# Adjusting thickness of a film with (110) faces to reach a set mean nearest-neighbour distance for InAgSe2 (I-42d)

At which thickness of a film with (110) faces does the mean nearest-neighbour distance of InAgSe2 (I-42d) reach 2.5839 Å, within 0.0010 Å? This is answered with PET-MAD-S 1.6 calculations in UPET 0.3.1. The accessible settings are limited to 6.4, 8.6, 10.7 and 12.9 Å, and no intermediate values can be run.

The first run, at 10.7 Å, gives 2.5753 Å. Since the value is too low and a single run gives no direction, a second run follows at 6.4 Å, giving 2.5581 Å.

The last step went the wrong way, so the next run is at 12.9 Å, on the other side. It gives 2.5839 Å. The search is complete, since this value is within the tolerance.